Aim of this series: pick out, from 9 crystals of space group P-3m1 that contain nitrogen, a crystal with a density of 6.2 g/cm³ within 0.3 g/cm³, calculating one candidate at a time with PBEsol in GPAW 26.7.0. The mean atomic mass of each candidate was already known:

```
candidate  mean atomic mass (u)
HfMoN2                       76
HfNb2N3                      68
Ca2NCl                       32
HfCrN2                       65
MgBe2N2                      14
Zr2CN                        52
Ti4NbCrN6                    35
HfWN2                        98
TiMoN2                       43
```

Previous results for crystals of space group P-3m1 that contain nitrogen had shown that the density was mostly higher where the mean atomic mass was higher. This was used to pick candidates.

First candidate: HfMoN2. Its density came out as 11.7 g/cm³.

Too high, so a crystal with a lower mean atomic mass was taken next: TiMoN2 (mean atomic mass 43 u). It gave 7.4 g/cm³.

A straight line through the last two results put the target at a mean atomic mass of about 34 u. Of those left, Ti4NbCrN6 came nearest (35 u) and gave 6.2 g/cm³.

Its result lay within the tolerance, so this was the crystal looked for. The search ended after three runs.